Calculations with PBEsol, performed in VASP, are used to determine the share of S replaced by Te at which Cd6SeS5 (Cm) attains a lattice parameter b of 4.537 Å, within 0.020 Å. The setting can take only the values 0, 40, 60, 80 and 100 %, and no others are available for calculation.

A first calculation at 40 % gives a value of 4.315 Å.

The result falls short of the target, but one run does not indicate the direction of change. A second run at 0 % gives 4.159 Å.

Drawing a straight line through the two latest results gives about 97 % for the target. The run is made at 100 %, the nearest available setting, and yields 4.544 Å.

As this is within the tolerance of the target value, no further runs were made. The search required three runs.